In this example we had 10 crystals that contain oxygen and wanted to find one with an electronic permittivity of 3.278, within 0.100. We calculated the electronic permittivity with PBE in VASP 6.6.1, one candidate at a time.

The following table shows the band gap for each candidate, taken from earlier calculations.

| candidate | structure | band gap (eV) |
|---|---|---|
| KLaTi2O6 | I-42m | 1.915 |
| SrHf2PbO6 | P4mm | 3.117 |
| Ca2ScTaO6 | Pmm2 | 2.913 |
| SrCeO3 | P3m1 | 1.864 |
| Ti3CO8 | P3m1 | 2.672 |
| Mg2SiO4 | I4/mmm | 3.540 |
| ScSbO4 | Cmmm | 1.437 |
| Mg3ZnO4 | P2_1/m | 3.149 |
| La2YScO6 | Pm | 3.481 |
| MgZnO2 | P-4m2 | 1.889 |

We used a trend seen in earlier results for crystals that contain oxygen: those with a larger band gap mostly had a lower electronic permittivity. This guided which candidate we picked.

We began with MgZnO2 and obtained an electronic permittivity of 3.770.

We were above the target. Following the rule of thumb, we tried KLaTi2O6, whose band gap of 1.915 eV is larger. The result was 6.659.

With KLaTi2O6 the value went the wrong way, even though the rule of thumb said otherwise. The band gap was clearly not the only factor. We kept searching. Since the value was too high, the next candidate needed a larger band gap. We took La2YScO6 (3.481 eV), which gave 4.126.

The result was above the target. We therefore picked Mg2SiO4, with a larger band gap of 3.540 eV, and got 3.286.

This crystal met the target of 3.278 within the tolerance, so we stopped.